Question: which strain along [100] under uniaxial stress gives Al2AsN (P4/mmm) a maximum zone-centre phonon frequency without LO shift of 477.02 cm⁻¹, to within 1.00 cm⁻¹? Runs with Quantum ESPRESSO 7.5 at the LDA level settle it. We can run at -4.5, -3, -1.5 and 0 % and at no other setting.

At 0 %, the starting value is 496.24 cm⁻¹. Since the first run was already at an end of the range and came out too high, all remaining settings lie on one side. -1.5 % is next and gives 489.18 cm⁻¹. A straight line through the last two runs reaches the target near -4.1 %. The nearest available setting, -4.5 %, gives 474.19 cm⁻¹. The target lies between the results at -4.5 % and -1.5 %, so the next run is at -3 %. It gives 480.66 cm⁻¹. The target of 477.02 cm⁻¹ falls between the results for -4.5 % and -3 %, two adjacent settings, and neither result is within tolerance. So no setting fits. The closest is -4.5 % (474.19 cm⁻¹), and a straight line between the two meets the target at roughly -3.8 %.

In order of execution, the runs were as follows.

| strain (%) | max. phonon at Γ, no LO shift (cm⁻¹) |
|---|---|
| 0 | 496.24 |
| -1.5 | 489.18 |
| -4.5 | 474.19 |
| -3 | 480.66 |